### Search among crystals that contain zinc for a specified effective electron mass

Which of 12 crystals that contain zinc has an effective electron mass of 0.176 mₑ, within 0.010 mₑ? To answer this, candidates are calculated one after another using PBE in VASP.

The band gap of each candidate is known from earlier calculations and is listed below.

| candidate | structure | band gap (eV) |
|---|---|---|
| Zn2Al2CdO6 | R3m | 0.73 |
| Zn3AlGaO6 | Pm | 1.23 |
| Mg2Zn2TeS3 | P3m1 | 0.37 |
| Zn2Cd3SeS4 | R3m | 0.63 |
| ZnPbTe2 | R3m | 0.69 |
| Ca3ZnO4 | R-3m | 3.00 |
| Mg4ZnSe5 | I4/m | 0.97 |
| Mg4Zn4TeSe7 | Pm | 1.05 |
| MgZn4Se4S | R3m | 1.35 |
| ZnSiN2 | R-3m | 2.14 |
| K2ZnSiSe4 | I-4 | 2.20 |
| ZnCd3TeSe3 | R3m | 0.50 |

Previous results show a tendency, within crystals that contain zinc, for a larger band gap to go with a larger effective electron mass. This informs the order in which candidates are examined. Starting with Zn2Al2CdO6 gives an effective electron mass of 0.272 mₑ. This is too high, so a crystal with a smaller band gap comes next: Mg2Zn2TeS3, whose band gap is 0.37 eV. It gives 0.177 mₑ. The result is within tolerance of the target, which identifies this as the crystal sought.